Here we search for the biaxial strain in the (0001) plane that gives GaInSb2 (R3m) a mean nearest-neighbour distance of 2.6859 Å, with a tolerance of 0.0020 Å, by running PBEsol calculations in VASP 6.6.1. Runs are available at -2, -1, 0, +1 and +2 % and at no other settings.

A first calculation at 0 % yields 2.6945 Å. The value so far is too high. We know that stretching a crystal usually moves its atoms apart, so the next setting to try is -2 %. It gives 2.6757 Å. A straight line through the last two runs reaches the target at about -0.9 %. The nearest available setting is -1 %, which gives 2.6851 Å. We are now close enough to the target of 2.6859 Å, and the search is complete after three runs.